**Search over share of Hg replaced by Pb for a chosen mean nearest-neighbour distance of HgSe (zinc blende)**

For HgSe (zinc blende), the share of Hg replaced by Pb is sought at which the mean nearest-neighbour distance comes to 2.7349 Å (within 0.0100 Å). Calculations with r2SCAN+rVV10+SOC in the unnamed plane-wave code were used for this. Only a fixed set of settings can be used for the runs, namely 0, 25, 50, 75 and 100 %.

Starting at 75 %, the result is 2.7776 Å. Too high a value is obtained. To find the direction, a further run was made at 25 %, with a result of 2.6989 Å. The linear estimate based on the last two points is about 48 %. Since 50 % is the nearest setting that can be used, it was run next and yields 2.7364 Å. The target of 2.7349 Å is thus met within tolerance, and the search stops here.